To find which of 8 crystals of three elements reaches a bulk modulus of 226.90 GPa, to within 6.00 GPa, the candidates go through PET-MAD-S 1.6 calculations in UPET 0.3.1 one at a time.

Earlier calculations supply one number per candidate, the mean nearest-neighbour distance:

| candidate | structure | mean nearest-neighbour distance (Å) |
|---|---|---|
| CuAu2Sn | P4mm | 2.676 |
| W2MoN3 | P-6m2 | 2.167 |
| In4Au3P7 | R3m | 2.462 |
| B2PN | P-4m2 | 1.745 |
| In7P3N4 | R3m | 2.271 |
| CsK3Cl4 | Pm-3m | 3.267 |
| ScInN2 | I4_1/amd | 2.243 |
| Ca3PbF8 | Cmmm | 2.378 |

Within crystals of three elements, earlier results link a larger mean nearest-neighbour distance to a lower bulk modulus in most cases. That link steers the choice.

We begin with In4Au3P7. Its bulk modulus comes out as 78.01 GPa. The value falls short, which calls for a smaller mean nearest-neighbour distance. Next comes B2PN, with 1.745 Å, and it yields 228.37 GPa. That matches the target of 226.90 GPa within the tolerance, so the search ends with this crystal.